This entry seeks the biaxial strain in the (11-20) plane at which W4Mo3N7 (P-6m2) has a density of 13.67 g/cm³. A deviation of 0.04 g/cm³ is accepted. The runs use PBEsol in VASP. The permitted settings are -2.4, -1.2, 0, +1.2 and +2.4 %. Runs at other settings are not possible.

A first calculation at +2.4 % yields 12.82 g/cm³. The result up to now is too low. The relevant fact is that stretching a crystal usually lowers its density. This points toward 0 %. At 0 % the value is 13.24 g/cm³. A straight line through the two latest points reaches the target at roughly −2.5 %. The setting −2.4 % comes closest. The run there gives 13.65 g/cm³. This lies within the tolerance, and the search ends.